This search goes through 10 crystals of space group P-62m that contain nitrogen one at a time, calculating the density of states near the Fermi level with PBEsol in Quantum ESPRESSO, until one reaches 0.40 states/eV per atom within 0.03 states/eV per atom. The table gives the mean nearest-neighbour distance of each candidate, taken from earlier calculations.

```
candidate  mean nearest-neighbour distance (Å)
RuN                                       1.97
NbN                                       2.08
Ta2RuN3                                   2.05
TaN                                       2.07
Ta2VN3                                    1.99
Ta2WN3                                    2.05
Sc3Se3N                                   2.31
Ta2MoN3                                   2.05
VN                                        1.91
WN                                        2.02
```

Earlier results for crystals of space group P-62m that contain nitrogen suggest that the density of states near the Fermi level is mostly lower where the mean nearest-neighbour distance is larger, and the search uses this as a guide. We began with TaN, which gives 0.10 states/eV per atom. Since the value falls short, we chose RuN, with a smaller mean nearest-neighbour distance of 1.97 Å, and obtained 0.93 states/eV per atom. Linearly, the target should lie at a mean nearest-neighbour distance of about 2.03 Å. The nearest remaining crystal is WN (2.02 Å), which gives 0.81 states/eV per atom. The result is above the target, so we moved to Ta2RuN3, whose mean nearest-neighbour distance is larger at 2.05 Å. It gives 0.42 states/eV per atom. This meets the target of 0.40 states/eV per atom, so it is the crystal in question.